Which of 16 crystals that contain lead has a longitudinal speed of sound of 2.4 km/s within 0.1 km/s? Candidates are calculated one after the other with PET-OMat-S in UPET 0.3.1.

Values of mean nearest-neighbour distance for each candidate, from earlier calculations, are listed below.

| candidate | structure | mean nearest-neighbour distance (Å) |
|---|---|---|
| HgPbSeS | P4/mmm | 2.9207 |
| Ti4AlPbC2 | P-6m2 | 2.3418 |
| Zr10Pb7 | P-31m | 2.9600 |
| Sn3PbSe2S2 | P4/mmm | 2.9985 |
| Pb4Te2SeS | P2/m | 3.1202 |
| Cr6GaPb | Pm-3 | 2.2238 |
| K2PbP3 | R-3m | 3.1129 |
| MgPbTeSe | R3m | 2.9508 |
| CdPb2Te2Se | P-3m1 | 3.0962 |
| RbPbBr3 | cubic perovskite | 3.2388 |
| Pb4Se5S3 | Cm | 2.7769 |
| Co3Pb2 | R-3m | 2.5773 |
| Ac2ZnPb | Heusler | 3.5162 |
| SnPb5Se3S3 | Cm | 2.9660 |
| Li2La2Si2Pb | Cmc2_1 | 2.7933 |
| CdPb2Se3 | Immm | 2.9482 |

Among crystals that contain lead, a larger mean nearest-neighbour distance has mostly been found together with a lower longitudinal speed of sound in earlier results. This trend is used to select candidates. The first candidate is K2PbP3. Its longitudinal speed of sound comes out as 3.9 km/s. The result exceeds the target. The next candidate has a larger mean nearest-neighbour distance: RbPbBr3 (3.2388 Å), which gives 2.6 km/s. Too high. Moving to a larger mean nearest-neighbour distance, the next run is Ac2ZnPb (mean nearest-neighbour distance 3.5162 Å), with a result of 2.4 km/s. The result matches the target, which identifies this crystal as the one sought and ends the search.